The band gap of WSeS (Pm) depends on the strain along [001] under uniaxial stress. We look for the strain along [001] under uniaxial stress at which it equals 1.41 eV, within 0.01 eV. All runs use HSE06@PBE in GPAW. All crystal structures had been optimized with r2SCAN+D3(BJ) before the calculations. Only the settings 0, +0.75, +1.5 and +2.25 % are available for the calculations.

Step 1: run at 0 %. The value is 1.39 eV. A first result below the target at the outermost setting leaves only one direction open. The search therefore turns to +1.5 % and finds 1.47 eV. The results at 0 % and +1.5 % bracket the target. The next run is at +0.75 %, between the two. This gives 1.44 eV. The results for 0 % and +0.75 % lie on either side of 1.41 eV. These two settings are neighbours. Neither is within the tolerance. We therefore keep 0 %, whose result is 1.39 eV. The target would be reached at about +0.30 % on a straight line between them.

The next table summarizes the runs described so far. They are listed in the order in which they were carried out.

| strain (%) | band gap (eV) |
|---|---|
| 0 | 1.39 |
| 1.5 | 1.47 |
| 0.75 | 1.44 |